The goal is to find the biaxial strain in the (001) plane at which the volume per atom for Ge4TeSe3 (Pm) comes to 23.6 Å³, within 0.1 Å³. I ran vdW-DF-cx calculations in SIESTA 5.4.2 at several settings. Keep in mind that runs are only possible at -3, -2, -1 and 0 %, so the answer has to be one of those settings.

First run: 0 %, giving 24.8 Å³. The current value is too high, and stretching a crystal usually gives it more volume. That makes -2 % the sensible next step. It gave 24.0 Å³. From the last two runs, a linear estimate gives about -3.0 %. The next run is at -3 %, the closest setting available, and it gives 23.6 Å³. That's within the tolerance, so the search is done.